Among 9 crystals of three elements, one with a volume per atom of 13.5 Å³ is sought. The tolerance is 0.6 Å³. Calculations run one by one with VASP and PBEsol. Already known for all candidates is the mean atomic mass. It appears in the table.

| candidate | structure | mean atomic mass (u) |
|---|---|---|
| Al2Co2Cu | I4/mmm | 47.1 |
| NbAlIr2 | P4/mmm | 126.1 |
| CsTmS2 | R-3m | 91.5 |
| CaAuAs | half-Heusler | 104.0 |
| NaAg4Sb2 | R-3m | 99.7 |
| MgGe2O5 | P-1 | 31.2 |
| ZrHf3Se8 | I-42m | 104.9 |
| MgPbBi2 | P4/mmm | 162.4 |
| YInN2 | Cmmm | 57.9 |

Among crystals of three elements, a higher mean atomic mass mostly goes with a larger volume per atom. This rule comes from earlier results. It is used to pick the next candidate. Candidate one is Al2Co2Cu. The calculated value is 11.8 Å³. The value is too low. The search moves to a higher mean atomic mass. For YInN2, with 57.9 u, the result is 13.5 Å³. With this result the search is complete after two runs. This crystal is the answer.